**Tuning the density of Al2Pt (antifluorite) through the biaxial strain in the (001) plane**

This page records a search for the biaxial strain in the (001) plane that gives Al2Pt (antifluorite) a density of 7.717 g/cm³, within 0.009 g/cm³. All runs were made with RPBE in SIESTA. Runs can be performed at the following settings only: -1, 0, +1 and +2 %.

At 0 %, a value of 7.660 g/cm³ is found in the first run. Because stretching a crystal usually lowers its density, a value that is too low indicates on which side the next setting should lie. The setting −1 % was taken and yielded 7.717 g/cm³. Since the tolerance is satisfied, the search stops at this point, after two runs.